The question here is at which pressure the change in volume per atom of Al2O3 (C2/m) reaches -4.659 %, to within 0.200 %. We answer it with PBEsol calculations in GPAW 26.7.0. The available settings are 2.5, 5, 7.5 and 10 GPa. Any answer therefore has to be one of these values.

To start, we try 7.5 GPa, which gives -3.658 %. The value is above the target. With only one point we cannot yet say in which direction to move, so we try 10 GPa next and get -4.790 %. This meets the target within the tolerance, and the search stops here. All together, two runs were made.